This search looks for the biaxial strain in its plane that gives InClO (single layer) a mean nearest-neighbour distance of 2.3257 Å. The tolerance is 0.0020 Å. Each run uses optB88-vdW in SIESTA. The search is limited to -1.2, 0, +1.2 and +2.4 %. Runs cannot be made at any other setting.

The opening run uses +2.4 %. It yields 2.3405 Å. So far the result is too high. Since stretching a crystal usually moves its atoms apart, the search moves to 0 %. That run gives 2.3099 Å. The last two runs define a straight line. It meets the target near +1.2 %. The run is made at +1.2 %, the nearest setting, and gives 2.3252 Å. The result meets the target of 2.3257 Å within the tolerance. The search stops after three runs.

The table lists all runs described above. They appear in the order they were made.

```
strain (%),mean nearest-neighbour distance (Å)
2.4,2.3405
0,2.3099
1.2,2.3252
```